A sequence of runs with HSE06@PBE in GPAW 26.7.0 is carried out to identify the thickness of a film with (001) faces at which the ionisation energy of SiO2 (P4_12_12) equals 9.290 eV within 0.010 eV. Prior to these calculations, the structures were relaxed with LDA. The settings considered here are restricted to 5.2, 6.9, 8.6 and 10.3 Å.

The search is begun at 6.9 Å, where 9.262 eV is found. The result falls short of the target. A second run, at 8.6 Å, is needed to establish the direction, and it gives 9.265 eV. The change was in the correct direction but insufficient. A run further on, at 10.3 Å, yields 9.293 eV. This lies within the tolerance, and the search was concluded after three runs.